## Finding the pressure that gives HfSiC2 (P3m1) a target lattice parameter c

At which pressure does the lattice parameter c of HfSiC2 (P3m1) reach 5.2411 Å, within 0.0030 Å? Calculations with AM05 in ABINIT 10.8.3 answer this. Keep in mind that the crystal can be computed at 0, 2, 4 and 6 GPa only.

The search begins with a run at 0 GPa, which gives 5.3088 Å. It is known that pressure usually shortens the lattice parameters. Since the value so far is too high, this points the search toward 4 GPa, and that setting gives 5.2633 Å.

A linear estimate based on the last two runs gives about 6.0 GPa. Running at the nearest setting, 6 GPa, yields 5.2408 Å. Since this value lies within the tolerance, no further run is needed.